Target: a band gap of 3.75 eV ± 0.01 eV for AlFeBi2O6 (R3). Setting varied: biaxial strain in the (0001) plane. Method: PBEsol0 in VASP. Crystal structures were taken from earlier r2SCAN relaxations. Runs are available only at 0, +1, +2 and +3 %.

The first run, at 0 %, gives 3.95 eV.

The starting run, at the edge of the range, returned a value above the target. This leaves settings on a single side. The run with +1 % follows and yields 3.88 eV.

The last two results, joined by a straight line, point to about +2.9 %. We run the nearest available setting, +3 %, and obtain 3.75 eV.

The search is complete after three runs, since this value is within the tolerance.

The table below lists all runs described above in the order in which they were made.

\begin{tabular}{lr}
\hline
strain (\%) & band gap (eV) \\
\hline
0 & 3.95 \\
1 & 3.88 \\
3 & 3.75 \\
\hline
\end{tabular}